**A target formation energy for In3AsP2 (Cm) and the share of In replaced by Al that yields it**

The task is to find the share of In replaced by Al at which In3AsP2 (Cm) has a formation energy of -0.35 eV/atom. A deviation of 0.02 eV/atom is allowed. Each run uses PBEsol in GPAW. Only a fixed set of settings is available. These are 0, 33.3, 50, 83.3 and 100 %.

At 83.3 %, the first run gives -0.46 eV/atom.

The result is below the target. We do not yet know the direction. A second run at 50 % gives -0.35 eV/atom. The tolerance is met. The search took two runs in total.